Which of these 9 crystals that contain niobium reaches an effective hole mass of 1.79 mₑ, within 0.05 mₑ? Candidates are calculated singly with PBE in SIESTA 5.4.2. Before these calculations, the crystal structures were relaxed with PBEsol. From earlier calculations, the candidates have the following values of band gap.

| candidate | structure | band gap (eV) |
|---|---|---|
| NaLiNb2O6 | R3 | 3.063 |
| ScNbO4 | P-4m2 | 1.804 |
| LaNbSn2O6 | Fm-3m | 1.267 |
| KLiTaNbO6 | R3 | 2.643 |
| Ba3Nb2PbO9 | P-3m1 | 2.178 |
| LaNbPb2S3O3 | Pmm2 | 1.542 |
| YNbO4 | P-4m2 | 1.622 |
| RbLiTaNbO6 | R3m | 2.524 |
| TaNbAg2O6 | R-3 | 1.387 |

Guide: in earlier results for crystals that contain niobium, the effective hole mass is mostly larger where the band gap is larger.

The first candidate is YNbO4, with an effective hole mass of 1.38 mₑ. This is too low, so a crystal with a larger band gap comes next: Ba3Nb2PbO9, with a band gap of 2.178 eV. It gives 0.59 mₑ. Ba3Nb2PbO9 goes the wrong way, contrary to the rule of thumb. So band gap is not the whole story. We go on. To bring the value up, we choose a larger band gap. NaLiNb2O6 has 3.063 eV and gives 2.55 mₑ. The last two results, on a straight line, meet the target at a band gap of about 2.720 eV. Nearest among those left: KLiTaNbO6, 2.643 eV, giving 1.83 mₑ. Its value matches 1.79 mₑ within the tolerance, so this is the crystal looked for.